Which of the crystals of space group Imm2 has the wanted minimum direct gap

The target is a minimum direct gap of 2.092 eV, within 0.080 eV. There are 13 crystals of space group Imm2 to choose from. Candidates are calculated one by one, using SCAN in GPAW. These calculations used fixed structures. They had been relaxed earlier with PBE. Each candidate comes with a known mean atomic mass. The values are listed here.

\begin{tabular}{lr}
\hline
candidate & mean atomic mass (u) \\
\hline
AlIn4P5 & 64.1 \\
Sc2GeTe3Se & 89.2 \\
AlGa4P5 & 46.1 \\
AlGa2Sb3 & 88.6 \\
Al2GaAs2P & 50.8 \\
Ga3AsP2 & 57.7 \\
Al2Ga3AsP4 & 46.2 \\
AlGa2N3 & 34.7 \\
Ga4InAs5 & 76.8 \\
AlGa2P3 & 43.2 \\
AlGa2SbAs2 & 73.0 \\
NaLiSi2 & 21.5 \\
Na2Bi2SeS3 & 79.9 \\
\hline
\end{tabular}

The choice is guided by earlier results. In crystals of space group Imm2, the mean atomic mass and the minimum direct gap mostly move in opposite directions. A higher mean atomic mass points to a smaller minimum direct gap.

The first candidate is AlGa2Sb3. Its minimum direct gap comes out at 0.265 eV. This lies below the target. A lower mean atomic mass should help. AlGa2P3 is taken next, with a mean atomic mass of 43.2 u. The result is 2.345 eV. A linear estimate from the last two results gives a mean atomic mass of about 48.7 u. Al2GaAs2P is nearest among those left. Its mean atomic mass is 50.8 u, and it gives 1.961 eV. Use a straight line through the two latest results. It suggests a mean atomic mass of about 48.2 u. The nearest candidate left is Al2Ga3AsP4, at 46.2 u. It gives 1.681 eV. Al2Ga3AsP4 shows the limits of the guide. Its result is further from the target. The mean atomic mass does not explain everything. The search goes on. Since the result is too low, AlGa4P5 follows, its mean atomic mass being lower at 46.1 u. It gives 2.048 eV. The value lies within the tolerance. The crystal we wanted has been found.